Below, 12 films with (010) faces are examined one at a time until one has a minimum direct gap within 0.08 eV of 2.52 eV. Each minimum direct gap is calculated with LDA in VASP. We already have the mean nearest-neighbour distance of every candidate from earlier calculations. These values are:

\begin{tabular}{lrrr}
\hline
candidate & crystal structure & film & mean nearest-neighbour distance (Å) \\
\hline
Al3GaSbAs3(010) & Cm & 4.1 Å & 2.41 \\
Al3Sb2As(010) & Imm2 & 12.7 Å & 2.52 \\
LaYO3(010) & P2\_1/m & 7.5 Å & 2.20 \\
Ge2Sb2Se5(010) & Cm & 5.6 Å & 2.54 \\
ZnCd2Hg3Te6(010) & Cm & 20.2 Å & 2.70 \\
ZnCdHgS3(010) & Imm2 & 4.0 Å & 2.33 \\
Nb2O5(010) & Pmmn & 12.8 Å & 1.87 \\
TiZnMoO6(010) & Cm & 7.3 Å & 1.80 \\
CeRhAs(010) & Pnma & 6.5 Å & 2.48 \\
ScInCu2O4(010) & C2/m & 4.8 Å & 1.85 \\
MgZn2S3(010) & Cm & 17.2 Å & 2.30 \\
MgZnO2(010) & Cm & 8.1 Å & 1.90 \\
\hline
\end{tabular}

We rely on a trend seen in earlier results for films with (010) faces. Those with a larger mean nearest-neighbour distance mostly have a smaller minimum direct gap.

1. The search begins with MgZnO2(010), and the result is 2.11 eV.
2. The value lies below the target. The next candidate, TiZnMoO6(010), has a smaller mean nearest-neighbour distance of 1.80 Å and yields 2.55 eV.

This is the crystal we were looking for, and the search ends here.